Which of 10 crystals that contain germanium has a refractive index at 589 nm with excitons of 1.6, within 0.1? To find out, I calculated the refractive index at 589 nm with excitons of the candidates one at a time with HSE06+BSE in VASP. For the structures themselves, I relied on an earlier relaxation with HSE06. The table below lists the energy of the first bright exciton of each candidate, as known from earlier calculations.

| candidate | first bright exciton (eV) |
|---|---|
| GeS2 (I-42d) | 3.3 |
| ZrHfSiGeO8 (I-4m2) | 6.2 |
| Zr2SiGeO8 (I-4m2) | 5.9 |
| TiZn2GeO6 (R3) | 4.0 |
| Sc2Ge2O7 (C2/m) | 5.5 |
| TiGeO4 (I-4m2) | 3.8 |
| ZrGeO4 (I4_1/a) | 5.5 |
| Sc2GeSnO7 (Cm) | 5.0 |
| BaGeF6 (R-3m) | 7.1 |
| GeO2 (I-42d) | 4.7 |

Earlier results for crystals that contain germanium show that those with a higher energy of the first bright exciton mostly have a lower refractive index at 589 nm with excitons. I used this to guide the choice of candidates.

The first candidate was ZrHfSiGeO8, for which the refractive index at 589 nm with excitons came out as 2.0. That is too high, so I took a crystal with a higher energy of the first bright exciton next: BaGeF6, with an energy of the first bright exciton of 7.1 eV. It gave 1.6. This is the crystal I was looking for, so the search ends here.